Finding the share of Zr replaced by Hf at which ZrO2 (Pca2_1) reaches a chosen band gap

Using VASP 6.6.1 and rev-vdW-DF2, we search for the share of Zr replaced by Hf at which ZrO2 (Pca2_1) reaches a band gap of 3.97 eV within 0.01 eV. Structural relaxation was not part of these runs: it had been done before with PBEsol. Calculations are available only at the following settings: 0, 25, 50, 75 and 100 %.

Starting at 0 %, the calculation yields 3.91 eV. Our first choice was an extreme setting, and it produced a value that is too low. Only one side of the range is left to search. Running 50 % gives 3.97 eV. We have reached the target of 3.97 eV within the tolerance, so we stop.